Goal: the share of Ag replaced by Cu at which ScAg (CsCl type) has a transverse speed of sound of 2.34 km/s, within 0.03 km/s. Calculations with PET-OMAD-S in UPET 0.3.1. Only 0, 25, 75 and 100 % are available as settings.

Run 1, at 75 %, gives 2.58 km/s. The result is too high. To find the direction, a run at 100 % follows: 2.73 km/s.

The last two points, joined by a straight line, give about 35 %. Closest available is 25 %, giving 2.32 km/s. The target of 2.34 km/s is met within tolerance, so the search stops here.